## Finding the pressure that gives BaSrO2 (P4/mmm) a chosen lattice parameter a

This section asks what pressure brings the lattice parameter a of BaSrO2 (P4/mmm) to 3.771 Å. A tolerance of 0.008 Å applies, and the calculations use PBE in CP2K 2026.2. Runs can be carried out at 0, 3, 6 and 12 GPa, and at no other setting.

The initial run is made at 0 GPa and gives 3.861 Å. The value so far is too high. It is known that pressure usually shortens the lattice parameters. The next run therefore uses 6 GPa, which gives 3.773 Å. This result is within the tolerance. No further run is needed.